Goal: find the thickness of a film with (110) faces at which the band gap of ScAlN2 (P4/mmm) equals 1.08 eV to within 0.02 eV. Method: PBEsol calculations in the unnamed plane-wave code. Runs can be done at 6.4, 10.7, 15 and 19.3 Å, and at no other setting.

Starting at 10.7 Å, the calculation gives 1.23 eV.

This is too high. One run does not show which direction to go, so a second run is made at 15 Å. It gives 1.07 eV.

The result meets the target of 1.08 eV within the tolerance. The search stops here.